At what biaxial strain in the (001) plane does the volume per atom of TiSiO4 (Cmmm) reach 8.72 Å³, within 0.04 Å³? Calculations with PET-MAD-S 1.6 in UPET 0.3.1 were used to find out. Calculations are available only at the following settings: -3, -1.5, 0, +1.5 and +3 %.

The first run, at 0 %, gives 9.07 Å³. The value so far is too high. Since stretching a crystal usually gives it more volume, the next setting to try is −1.5 %, which gives 8.88 Å³.

A straight line through the last two runs reaches the target at about −2.8 %. The nearest available setting is −3 %, which gives 8.70 Å³. This is within the tolerance of the target, so the search stops here after three runs.